**The biaxial strain in the (0001) plane required for a target band gap of GaBN2 (P3m1)**

Calculations with r2SCAN in VASP are used to find the biaxial strain in the (0001) plane that brings the band gap of GaBN2 (P3m1) to 3.33 eV, within 0.01 eV. Calculations are available only at the following settings: -0.8, 0, +0.8 and +1.6 %.

The run at 0 % comes first and gives 3.42 eV. This is too high, and one run does not show which way to go. A second run at +0.8 % gives 3.49 eV.

Drawing a straight line through the last two results puts the target near -1.03 %. At -0.8 %, the nearest setting, the value is 3.33 eV. This is within the tolerance, which ends the search after three runs.